### Matching a wanted surface energy within a set of films that contain aluminium

The task is to find a crystal with a surface energy of 1.80 J/m², within 0.03 J/m². There are 8 films that contain aluminium to choose from. We calculate them one by one with EAM in LAMMPS. The table shows the mean nearest-neighbour distance for each candidate. These values come from earlier calculations.

```
candidate,crystal structure,film,mean nearest-neighbour distance (Å)
AlCuAg2(11-20),P3m1,5.7 Å,2.64
AlNi(10-11),P6/mmm,4.8 Å,2.43
Al3Cu2(101),I4/mmm,10.9 Å,2.55
TiAl(110),P4/mmm,14.0 Å,2.81
TiAl2(100),Cmmm,9.8 Å,2.81
Al5NiAg2(110),Pmm2,7.0 Å,2.73
Al3Pt2(0001),P-3m1,15.7 Å,2.57
AlFeCo2(110),P4/mmm,8.1 Å,2.46
```

For films that contain aluminium, earlier results link mean nearest-neighbour distance and surface energy. Where the mean nearest-neighbour distance is larger, the surface energy is mostly lower. This helps us pick candidates.

1. The search begins with Al3Cu2(101), which gives 1.39 J/m².
2. This is too low. So we pick a crystal with a smaller mean nearest-neighbour distance: AlNi(10-11), with 2.43 Å. It gives 1.79 J/m².

The result is close enough to 1.80 J/m², and the search stops here.